For Ta2Se3S (P3m1), the question is which share of Se replaced by Te yields a volume per atom of 23.79 Å³, within 0.20 Å³. The answer is sought through PBE+D3(BJ) calculations performed with VASP 6.6.1. Only the settings 0, 33.3, 66.7 and 100 % are accessible to the calculations.

The run at 66.7 % returns 22.50 Å³. A second run is needed to find the direction, the first value being too low. It is made at 100 % and gives 23.74 Å³. The value is sufficiently close to the target of 23.79 Å³, and the search is complete after two runs.